The task was to determine at which strain along [100] under uniaxial stress Al2Ga2AsP3 (Pm) has a mean nearest-neighbour distance of 2.3735 Å to within 0.0006 Å. I answered it with PET-OMAD-S runs in UPET 0.3.1. My runs are restricted to a fixed set of settings, namely -1.6, -0.8, 0, +0.8 and +1.6 %.

I started at -1.6 % and obtained 2.3638 Å. So far the result is too low. It is known that stretching a crystal usually moves its atoms apart. On that basis I continued with -0.8 %, which gave 2.3693 Å. From a straight line through the last two runs I expected the target near -0.19 %. The run at 0 %, the nearest setting, gave 2.3721 Å. I continued in the same direction to +0.8 %, since the previous step had not gone far enough. It gave 2.3739 Å. The result lies within the tolerance of the target, so no further runs are needed.